We seek the thickness of a film with (0001) faces at which Ti2O3 (R-3c) has a surface energy of 1.847 J/m². A deviation of 0.001 J/m² is accepted. The surface energy is calculated with r2SCAN, using the unnamed code. Runs are possible at 4.6, 6.9, 9.2 and 11.5 Å, and at no other setting.

At 4.6 Å, the starting point, the value is 1.306 J/m². The value from the first run is too low. That run used the outermost setting, so nothing lies further in that direction. We therefore turn to 6.9 Å, and obtain 1.837 J/m².

This moved toward the target but stopped short. A run further along, at 11.5 Å, gives 1.847 J/m². The result is close enough to 1.847 J/m². The search is complete after three runs.